## Screening crystals with the wurtzite structure by elastic constant C33

Among 16 crystals with the wurtzite structure, one with an elastic constant C33 of 197.00 GPa is sought. The tolerance is 6.00 GPa. Candidates are calculated one after the other with PET-OMat-S in UPET. Earlier calculations supply the mean nearest-neighbour distance. The table gives it for every candidate.

```
candidate  mean nearest-neighbour distance (Å)
InP                                     2.5783
InN                                     2.1844
SiGe                                    2.4205
InAs                                    2.6797
HgTe                                    2.8861
AlN                                     1.9019
CdSe                                    2.6870
InSb                                    2.8717
CuCl                                    2.3179
AlSb                                    2.6957
GaAs                                    2.4886
ZnSe                                    2.4852
MnSe                                    2.5699
LiCl                                    2.3841
GaSb                                    2.6893
CdTe                                    2.8689
```

Earlier results for crystals with the wurtzite structure show a trend. Those with a larger mean nearest-neighbour distance mostly have a lower elastic constant C33. This guides the choice. The rule applies only to crystals with the wurtzite structure. A first calculation for CdTe gives 57.93 GPa. The result is below the target. So a crystal with a smaller mean nearest-neighbour distance comes next: LiCl, at 2.3841 Å. It yields 37.74 GPa. The value for LiCl lies further off than before. Other things besides the mean nearest-neighbour distance matter. The search proceeds. Since the result is too low, the next candidate has a smaller mean nearest-neighbour distance. I chose InN (2.1844 Å), which gives 198.62 GPa. This is the crystal sought. The search is complete.